### Selecting from crystals of space group C2/m by transverse speed of sound

We look among 11 crystals of space group C2/m for one with a transverse speed of sound of 3.76 km/s, within 0.08 km/s. The candidates are calculated one after the other with SevenNet-0+D3(BJ), using SevenNet 0.13.0. For each candidate, the volume per atom is already known from previous calculations. These values are collected below.

```
candidate   volume per atom (Å³)
Zr2HfSiO8                   11.6
ScAlO3                      11.3
Na2Nb4O11                   14.7
Sr3Ca2O5                    15.8
LiLa4GaO8                   13.4
ScInO3                      12.8
ScGaO3                      11.9
HfSiGe2O8                    9.8
Sr2ScTaO6                   13.2
HfSiSn2O8                   11.2
Si6GeSnO16                   8.6
```

Since earlier results for crystals of space group C2/m show the transverse speed of sound mostly to be lower when the volume per atom is larger, the candidates are chosen with this in mind. The search begins with Sr2ScTaO6, for which the calculation gives 2.74 km/s. That is too low, so the next candidate is a crystal with a smaller volume per atom: HfSiSn2O8, whose volume per atom is 11.2 Å³. It gives 3.72 km/s. That matches the target, 3.76 km/s, and the search ends here.